### A target density among crystals of three elements

Among 12 crystals of three elements, we look for one with a density of 11.5 g/cm³, to within 0.2 g/cm³. Each candidate is calculated in turn with r2SCAN+SOC, using the unnamed plane-wave code.

For every candidate we already have the mean atomic mass, and the table gives it.

| candidate | mean atomic mass (u) |
|---|---|
| TaRuSb (half-Heusler) | 135 |
| TaVC2 (R-3m) | 64 |
| Zr2AlSi2 (Immm) | 53 |
| VRuSb (half-Heusler) | 91 |
| NbRuSb (half-Heusler) | 105 |
| ZrTi3N4 (Pmmm) | 36 |
| Y3Zn2Au (P4/mmm) | 99 |
| BaCaPb4 (Pnma) | 168 |
| TaWGe (P4/nmm) | 146 |
| Nb2GaC (P6_3/mmc) | 67 |
| CaRu4Sn6 (I-42m) | 105 |
| CeCo2Si2 (I4/mmm) | 63 |

Earlier results for crystals of three elements show that those with a higher mean atomic mass mostly have a higher density, and this guides the choice.

First we calculate VRuSb and obtain 8.4 g/cm³. Since the value is too low, we pick a candidate with a higher mean atomic mass. That is TaWGe, at 146 u, which yields 14.8 g/cm³. That is too high, so we turn to a crystal with a lower mean atomic mass: Y3Zn2Au, whose mean atomic mass is 99 u. It gives 7.3 g/cm³. If we draw a straight line through the last two results, the target falls at a mean atomic mass of roughly 125 u. The closest candidate left is TaRuSb, at 135 u, which yields 11.5 g/cm³. So this is the crystal in question, and no further candidates need to be checked.